### Biaxial strain in the (010) plane needed for a target volume per atom of CuSbSe2 (Pnma)

Task: set the biaxial strain in the (010) plane so that the volume per atom of CuSbSe2 (Pnma) is 24.44 Å³, within 0.06 Å³. Method: PBE. Program: VASP. The choice of setting is limited to -3, -2, -1 and 0 %.

Start at -2 %. The run gives 23.94 Å³. The value so far is too low. Since stretching a crystal usually gives it more volume, the next setting is 0 %. It gives 24.57 Å³.

Between -2 % and 0 % the value crosses the target. A run at -1 % follows and gives 24.25 Å³. Between -1 % and 0 % there is no further setting. The target 24.44 Å³ lies between their results. Neither is within the tolerance. We report 0 % as the closest, with 24.57 Å³. A straight line through the two results gives about -0.4 %.